Target: a band gap of 0.472 eV, within 0.070 eV, among 10 crystals of space group Cm that contain nitrogen. Each candidate is calculated in turn with PBE+D3(BJ) in Quantum ESPRESSO 7.5. Values of formation energy from earlier calculations are given for each candidate in the table below.

| candidate | formation energy (eV/atom) |
|---|---|
| GaB3PN3 | -0.3569 |
| InBSbN | 0.3928 |
| AlB5P3N3 | -0.3602 |
| Al3B5P4N4 | -0.3674 |
| Al2BAsN4 | -0.5472 |
| AlB2PN2 | -0.5079 |
| Al2GaBN4 | -0.7473 |
| Ga4N3Cl3 | -0.5982 |
| InBBiN | 0.3950 |
| AlB3PN3 | -0.5512 |

Previous results for crystals of space group Cm that contain nitrogen indicate that a higher formation energy mostly comes with a smaller band gap. Candidates were chosen with this in mind. First candidate: Al2BAsN4. Result: 0.749 eV. Since the last value exceeds the target, a candidate with a higher formation energy is chosen. AlB5P3N3 (-0.3602 eV/atom) gives 0.450 eV. This crystal is the one sought, and the search ends.